Finding the biaxial strain in the (10-10) plane that gives Cs4HfSnCl12 (R-3m) a wanted density

At which biaxial strain in the (10-10) plane does Cs4HfSnCl12 (R-3m) have a density of 3.70 g/cm³, within 0.01 g/cm³? We answer this question with PBEsol calculations in VASP. The calculations are possible at -3, -1.5, 0, +1.5 and +3 % and at no other setting.

At 0 %, our first run yields 3.77 g/cm³. So far the result is too high. We know that stretching a crystal usually lowers its density. This points to +1.5 %, which yields 3.70 g/cm³. The search stops here, with two runs in total, because this value matches 3.70 g/cm³ closely enough.